The task was to set the strain along [010] under uniaxial stress so that Ba2YTaF12 (C222) had a band gap of 8.325 eV, within 0.003 eV. Calculations with GLLB-SC in GPAW answered it. Before these calculations, the structures were relaxed with PBEsol. The answer had to come from runs at -2, -1, 0, +1 and +2 %. Those were the only settings allowed.

A first run at 0 % came out at 8.300 eV. That was too low. One run did not show which way to go, so we tried +2 %. It gave 8.204 eV. That moved away from the target. So the next run was at -1 %, on the other side. It gave 8.324 eV. The target was 8.325 eV, and this result fell within the tolerance. The search ended.